Locating a crystal with a specified shear modulus among crystals that contain copper

Calculations with EAM in LAMMPS were made, one candidate at a time, to find which of 14 crystals that contain copper reached a shear modulus of 34.80 GPa, within 1.00 GPa.

Before the search, the mean nearest-neighbour distance of every candidate was available from earlier work, and these values were tabulated as follows.

```
candidate	structure	mean nearest-neighbour distance (Å)
CoCuAg	Imm2	2.611
TiCuAg2	P3m1	2.766
AlCo3Cu4	P3m1	2.519
Cu4AgPt	Cm	2.572
Cu2AgPt	P2/m	2.654
Co2NiCu2	Immm	2.503
Al6CuAg	P4/mmm	2.800
Co2CuAg	P4mm	2.540
Co3Ni3Cu2	Pmm2	2.490
Co2CuAg	P2/m	2.625
AlCu2Ag2	R3m	2.662
Co2NiCu2	R3m	2.506
CuPt	P4/mmm	2.616
Co2CuPt	Pmmm	2.529
```

In selecting candidates, I relied on the trend found earlier for crystals that contain copper: those with a larger mean nearest-neighbour distance mostly showed a lower shear modulus.

1. The calculation for CuPt, the first candidate, gave 52.01 GPa.
2. Since the result was too high, the next candidate was chosen with a larger mean nearest-neighbour distance. This was Al6CuAg (2.800 Å), which gave 35.05 GPa.

This crystal therefore matched the target of 34.80 GPa, and the search was complete after two runs.